Pressure as a control on the lattice parameter a of AlGa2AsP2 (P3m1)

We want the lattice parameter a of AlGa2AsP2 (P3m1) at 3.95 Å, within 0.01 Å. Calculations with GFN1-xTB in tblite tell us which pressure achieves this. The answer has to come from a fixed set of settings, because runs are possible only at 0, 2, 4 and 6 GPa.

We begin at 0 GPa, which gives 3.99 Å. The last value is too high, and pressure usually shortens the lattice parameters. So we step to 4 GPa, where the calculation returns 3.92 Å.

The last two runs, joined by a straight line, put the target at about 2.3 GPa. We take 2 GPa as the nearest setting and find 3.95 Å. The result matches 3.95 Å within the tolerance, which ends the search.